Screening of crystals of two elements for maximum zone-centre phonon frequency without LO shift

This memo describes a search among 11 crystals of two elements for one with a maximum zone-centre phonon frequency without LO shift of 141.9 cm⁻¹, within 10.0 cm⁻¹. Candidates are calculated one by one with PW91 in SIESTA 5.4.2. Earlier calculations provide the volume per atom for each candidate. These values are given in the following table.

```
candidate  structure  volume per atom (Å³)
AlCu            R-3m                 13.67
Au5Bi            R32                 19.65
TiIr       CsCl type                 15.15
AgMo            Pmma                 16.58
Au5Sb            R32                 19.01
ZnPd          P4/mmm                 14.31
ZrB2          P6/mmm                 10.32
TiNi       CsCl type                 13.60
SnC        rock salt                 14.53
CoSi2       fluorite                 13.01
MnF2          rutile                 13.28
```

Among crystals of two elements, a larger volume per atom has in earlier results mostly gone with a lower maximum zone-centre phonon frequency without LO shift. The choice of candidates is guided accordingly.

For TiNi, the first candidate, the calculated maximum zone-centre phonon frequency without LO shift is 204.7 cm⁻¹.

With the result too high, a candidate with a larger volume per atom is selected, namely SnC at 14.53 Å³. It yields 179.5 cm⁻¹.

A straight line through the last two results puts the target at a volume per atom of about 15.92 Å³. Of the remaining candidates, AgMo comes nearest (16.58 Å³), and it gives 204.1 cm⁻¹.

The calculation for AgMo runs against the rule of thumb, moving the result away from the target. Other influences besides the volume per atom must be present. The search continues. To lower the result, the next crystal has a larger volume per atom: Au5Sb, at 19.01 Å³. Its calculation gives 143.9 cm⁻¹.

This crystal matches the target of 141.9 cm⁻¹ within the tolerance. The search ends after four runs.